## Setting the pressure to match a wanted density for ZrMoS5 (I4mm)

The question here is at which pressure the density of ZrMoS5 (I4mm) reaches 3.760 g/cm³, within 0.070 g/cm³. We answer it with PBEsol calculations in GPAW. The settings available for a run are 0, 2, 4 and 6 GPa, and nothing in between.

At 0 GPa, the first calculation comes out at 2.386 g/cm³. The current result is too low. It is known that pressure raises the density, so the search continues with 2 GPa. This gives 2.482 g/cm³. The last step went the right way but not far enough, so we go further, to 6 GPa. It gives 3.797 g/cm³. Since the value is within the tolerance, the workflow stops at this point.